Goal: a Young's modulus of 63.6 GPa, within 3.0 GPa, among 11 crystals of space group P-3m1 that contain chlorine. One candidate per run, calculated with PET-OMAD-S in UPET. The following formation energies come from earlier calculations on the candidates.

| candidate | formation energy (eV/atom) |
|---|---|
| Cs2ScCuCl6 | -1.8400 |
| Sc3C2Cl | -1.0721 |
| Cs2RbCl3 | -1.9716 |
| Sc3Si2Cl | -0.9055 |
| Na2InCl3 | -1.4614 |
| Sc3Ge2Cl | -1.0126 |
| Na2HgCl3 | -1.2271 |
| NaAgCl2 | -1.1212 |
| CsRb2Cl3 | -1.9523 |
| Y3Si2Cl | -1.0345 |
| Cs2BrCl | -1.9484 |

The choice is guided by earlier results for crystals of space group P-3m1 that contain chlorine: a higher formation energy there mostly comes with a higher Young's modulus. First, Cs2RbCl3 is calculated. Its Young's modulus is 25.9 GPa. This is too low, so the next candidate has a higher formation energy: Na2InCl3, with -1.4614 eV/atom. It gives 30.7 GPa. To raise the result, NaAgCl2 is tried, with a higher formation energy of -1.1212 eV/atom. It gives 32.0 GPa. Since the value is too low, the next candidate is Sc3Si2Cl, whose formation energy is higher (-0.9055 eV/atom). Result: 78.5 GPa. From a straight line through the last two runs, the target lies near a formation energy of -0.9746 eV/atom. Sc3Ge2Cl (-1.0126 eV/atom) is nearest among the rest and gives 62.9 GPa. This crystal is the match, found after five runs.